**Which of the films with (100) faces that contain bismuth has the wanted density of states near the Fermi level**

Which of 9 films with (100) faces that contain bismuth has a density of states near the Fermi level of 0.533 states/eV per atom, within 0.020 states/eV per atom? I calculated the density of states near the Fermi level for one candidate at a time, using PBE in VASP 6.6.1. Earlier calculations already give the mean nearest-neighbour distance of every candidate. They are listed below.

| candidate | crystal structure | film | mean nearest-neighbour distance (Å) |
|---|---|---|---|
| AlNiPdBi(100) | Pmn2_1 | 8.3 Å | 2.5250 |
| PdBi2(100) | I4/mmm | 5.0 Å | 2.8949 |
| CaMnBi2(100) | P4/nmm | 6.8 Å | 2.9827 |
| In3BiSb2(100) | – | 7 Å, Sb at the surface | 3.1319 |
| ZrInCuBi(100) | P4/nmm | 4.2 Å | 2.7571 |
| La4BiSb(100) | I4mm | 7.0 Å | 3.3201 |
| Ba4BiSb(100) | I4mm | 8.0 Å | 3.5782 |
| MgZr2TiBi2(100) | Immm | 6.3 Å | 2.9275 |
| CuBiTeO(100) | P4/nmm | 4.1 Å | 2.2889 |

For films with (100) faces that contain bismuth, earlier results show a higher density of states near the Fermi level mostly in those with a larger mean nearest-neighbour distance. The search follows this.

In3BiSb2(100) comes first. The calculation gives 0.587 states/eV per atom. The result is above the target, so I took CaMnBi2(100), with a smaller mean nearest-neighbour distance of 2.9827 Å. It gives 0.648 states/eV per atom. Against the rule of thumb, CaMnBi2(100) moved the value away from the target. The mean nearest-neighbour distance evidently does not decide alone. I continued from there. Since the value is too high, the next choice is PdBi2(100), whose mean nearest-neighbour distance is smaller at 2.8949 Å. The result is 0.578 states/eV per atom. A linear estimate through the last two results puts the mean nearest-neighbour distance at about 2.8385 Å. The nearest remaining crystal, ZrInCuBi(100) at 2.7571 Å, gives 0.539 states/eV per atom. This is the crystal I was looking for, so the search ends here.